Identification of a crystal of prescribed band gap among crystals that contain hafnium

A band gap of 3.7 eV, to within 0.1 eV, is sought among 14 crystals that contain hafnium. One candidate at a time is calculated with PBEsol in CP2K. The geometries used here had been relaxed with PBE. For each candidate, the mean atomic mass is available in advance, as shown below.

| candidate | mean atomic mass (u) |
|---|---|
| Hf4CdPt (C2/m) | 170 |
| CaHfRu2O6 (R32) | 52 |
| Sr2HfSnO6 (P4/m) | 57 |
| Zr3HfS8 (P-43m) | 59 |
| Mg2HfTiO6 (P4/mmm) | 37 |
| Hf2Nb (P-3m1) | 150 |
| HfN (rock salt) | 96 |
| HfTiCrN3 (P3m1) | 53 |
| Hf2SiGeO8 (C2/m) | 49 |
| SrHfAl2O6 (R32) | 42 |
| Hf3CN2 (P-3m1) | 96 |
| BaHfFe2O6 (R3) | 52 |
| Zr3HfO8 (P-42m) | 48 |
| ZrHf2TiO8 (C2/m) | 52 |

In earlier results for crystals that contain hafnium, the mean atomic mass and the band gap mostly change in opposite directions: a higher mean atomic mass is accompanied by a smaller band gap. The choice of candidates follows this trend.

The search is begun with Hf2Nb, for which 0.0 eV is obtained. Too low a value calls for a lower mean atomic mass, and Hf2SiGeO8, with 49 u, is calculated next, yielding 1.4 eV. The value falls short of the target. Next, SrHfAl2O6 is chosen for its lower mean atomic mass (42 u), and 3.7 eV is obtained. The crystal looked for is thus identified, its result matching the target of 3.7 eV.